The question here is at which pressure the lattice parameter a of In5CuAgSn (P4mm) reaches 3.172 Å, within 0.001 Å, and we answer it with r2SCAN calculations in VASP 6.6.1. The calculations can only be carried out at 0, 0.5, 1 and 1.5 GPa, so the answer has to come from among these settings.

The search begins at 0 GPa, where the value is 3.190 Å. Our current value is too high. Physics points the way here: pressure usually shortens the lattice parameters. Following that, we moved to 0.5 GPa and obtained 3.181 Å. A straight line through the last two runs reaches the target at about 1.00 GPa. The nearest available setting is 1 GPa, and it gives 3.172 Å. The result is within the tolerance, which completes the search after three runs.